**Selecting from arsenic-doped crystals a crystal with a required change in volume per atom**

The question in this section is which of 12 arsenic-doped crystals has a change in volume per atom of 0.862 %, to within 0.100 %. The change in volume per atom was calculated one candidate at a time with PBE in the unnamed plane-wave code. The distance to the site's neighbours of each candidate is already known from earlier calculations and is listed in the table below.

| candidate | crystal structure | defect | mean distance to neighbours (Å) |
|---|---|---|---|
| PtSi | Pnma | As-doped, cell of 32 atoms | 2.72 |
| KBiTe2 | R-3m | As-doped, −0.8% biaxial strain in the (0001) plane, cell of 28 atoms | 3.24 |
| GeSn | wurtzite | As-doped, cell of 48 atoms | 2.75 |
| SnPbTeS | R3m | As-doped, cell of 28 atoms | 3.01 |
| TiSi2 | Fddd | As-doped, +2.4% biaxial strain in the (001) plane, cell of 36 atoms | 2.75 |
| NiSi | Pnma | As-doped, cell of 32 atoms | 2.49 |
| ZnS | P6_3mc | As-doped, cell of 36 atoms | 2.42 |
| In2PN | P-4m2 | As-doped, cell of 32 atoms | 2.58 |
| CdHg2Te3 | P3m1 | As-doped, cell of 24 atoms | 2.62 |
| TaWN2 | Pmm2 | As-doped, cell of 24 atoms | 2.42 |
| TiPt3Si4 | Pm | As-doped, cell of 32 atoms | 2.70 |
| Ti7PtSi8 | Pm | As-doped, cell of 32 atoms | 2.66 |

Among arsenic-doped crystals, previous results show that the change in volume per atom is mostly smaller where the distance to the site's neighbours is larger, so the choice was guided by the distance to the site's neighbours.

The search started with As-doped SnPbTeS, giving a change in volume per atom of -1.737 %.

Since the result is too low, I moved to As-doped Ti7PtSi8, whose distance to the site's neighbours is smaller at 2.66 Å, and this gives 0.985 %.

A linear estimate based on the last two results suggests a distance to the site's neighbours of about 2.68 Å. Of the remaining crystals, As-doped TiPt3Si4 (2.70 Å) lies nearest to this, and its result is 0.928 %.

This lies close enough to the target of 0.862 %, so the search ended with this crystal after three runs.